**Identification of a crystal with a specified density among crystals that contain oxygen**

LDA calculations in VASP are used to identify, among 11 crystals that contain oxygen, a crystal whose density equals 5.287 g/cm³ within 0.100 g/cm³. One candidate is calculated at a time. The mean atomic mass of each candidate, known beforehand, is listed below.

| candidate | mean atomic mass (u) |
|---|---|
| NbIrRu2O8 (Cmm2) | 51.3 |
| AgBiO2 (P4mm) | 87.2 |
| Pr2CuO4 (I4/mmm) | 58.5 |
| NbAlO4 (P-4m2) | 30.6 |
| NaCaHfNbO6 (F-43m) | 43.0 |
| TiVO4 (I-4m2) | 27.1 |
| MgZnO2 (P3m1) | 30.4 |
| TiO (NiAs type) | 31.9 |
| Ba2LaNbO6 (Fm-3m) | 60.2 |
| VCdAsO6 (P-1) | 37.1 |
| SrNbO3 (P4/mbm) | 45.7 |

Among crystals that contain oxygen, a higher density has mostly been found together with a higher mean atomic mass in earlier work. The selection is guided accordingly.

Calculation of the first candidate, Pr2CuO4, gives 7.827 g/cm³. As the result is too high, TiO is calculated next, its mean atomic mass of 31.9 u being lower. It yields 5.793 g/cm³. Since this result is too high, a crystal with a lower mean atomic mass is selected next: MgZnO2, with 30.4 u, which gives 4.405 g/cm³. Since this result is too low, a crystal with a higher mean atomic mass is selected next: NbAlO4, with 30.6 u, which gives 5.280 g/cm³. With this value, the target of 5.287 g/cm³ is reached, and this crystal was taken as the answer after four runs.